Which biaxial strain in the (0001) plane gives ScZnAlO4 (R3m) the wanted volume per atom

Here I determine the biaxial strain in the (0001) plane at which ScZnAlO4 (R3m) reaches a volume per atom of 10.53 Å³, within 0.02 Å³, by calculation with PET-MAD-S 1.6 in UPET 0.3.1. For the calculations, I am limited to -3, -2, -1 and 0 %.

I start at 0 %, which gives 10.78 Å³. -1 % is the next setting I try, because the value is too high and stretching a crystal usually gives it more volume. It yields 10.66 Å³. A straight line through the last two runs reaches the target at about -2.1 %. The nearest available setting is -2 %, which gives 10.53 Å³. With this I have met the target of 10.53 Å³ after three runs.